# Search for the biaxial strain in the (001) plane that gives Ga2AsP (Cm) the wanted mean nearest-neighbour distance

For Ga2AsP (Cm), the biaxial strain in the (001) plane was sought at which the calculated mean nearest-neighbour distance equals 2.3902 Å within 0.0020 Å. All runs used PET-OMAD-S in UPET 0.3.1. Runs are restricted to 0, +1.5, +3 and +4.5 %.

The search begins at +3 %, where the result is 2.4020 Å. Given that stretching a crystal usually moves its atoms apart, and that the value so far is too high, the next setting is 0 %. It gives 2.3775 Å. Next, +1.5 % is chosen as the available setting nearest to +1.6 %, where a straight line through the last two results meets the target. It gives 2.3899 Å. The result meets the target of 2.3902 Å within the tolerance, which ends the search.